The mean nearest-neighbour distance across crystals of space group Pm-3m that contain oxygen: a search for a set value

The aim is to identify, among 13 crystals of space group Pm-3m that contain oxygen, a crystal whose mean nearest-neighbour distance is 2.0996 Å within 0.0300 Å. Candidates are calculated sequentially with PBEsol, using VASP 6.6.1. The mean atomic mass of each candidate is already known and is listed below.

| candidate | mean atomic mass (u) |
|---|---|
| Zn4S3O | 46.7 |
| MgCu3O4 | 34.9 |
| Sr3PbO | 97.2 |
| Mg3VO4 | 23.5 |
| Sr3PbO4 | 66.8 |
| Mg4SeO3 | 28.0 |
| Pr3InO | 110.7 |
| BaSr3O4 | 58.0 |
| Sr3ZnO4 | 49.0 |
| Sc4O | 39.2 |
| Sr3VO4 | 47.2 |
| Li8Te3O | 37.9 |
| Ba4SO3 | 78.7 |

Among crystals of space group Pm-3m that contain oxygen, a higher mean atomic mass has in earlier results mostly gone with a larger mean nearest-neighbour distance, and the choice is made accordingly.

For the first candidate, Sr3PbO4, the mean nearest-neighbour distance comes out as 2.5708 Å. This is above the target, so a crystal with a lower mean atomic mass is taken next: Mg3VO4, with a mean atomic mass of 23.5 u. It gives 2.1101 Å. The calculation for Mg3VO4 yields 2.1101 Å and thereby meets the target, after two runs.